## Finding the biaxial strain in the (001) plane at which TiCd (P4/nmm) has the desired volume per atom

Calculations with vdW-DF-C09, run in SIESTA 5.4.2, are used to find the biaxial strain in the (001) plane that gives TiCd (P4/nmm) a volume per atom of 18.33 Å³ within 0.02 Å³. Only the settings 0, +1, +2 and +3 % are available for runs.

The first run, at +2 %, gives 18.45 Å³.

As stretching a crystal usually gives it more volume, and the present result is too high, the setting 0 % lies on the appropriate side. Its run gives 18.15 Å³.

Drawing a straight line through the last two results places the target at about +1.2 %. The run is made at +1 %, the nearest setting, and gives 18.33 Å³.

This is within the tolerance, and the search ends here.